At which pressure does the band gap of LuY2ClO4 (P4/mmm) come to 1.377 eV, within 0.020 eV? We answered this with PBE calculations in Quantum ESPRESSO. Only 0, 3, 6 and 9 GPa are available as settings for the runs.

The first run, at 6 GPa, gives 1.242 eV. Since the result is too low, we tried 9 GPa to see the trend. It gives 1.172 eV. A straight line through the last two runs reaches the target at about 0.2 GPa. The nearest available setting is 0 GPa, which gives 1.550 eV. From a straight line through the last two results, the target lies at about 4.1 GPa. At 3 GPa, the closest setting, the value is 1.363 eV. This meets the target within the tolerance. The search required four runs.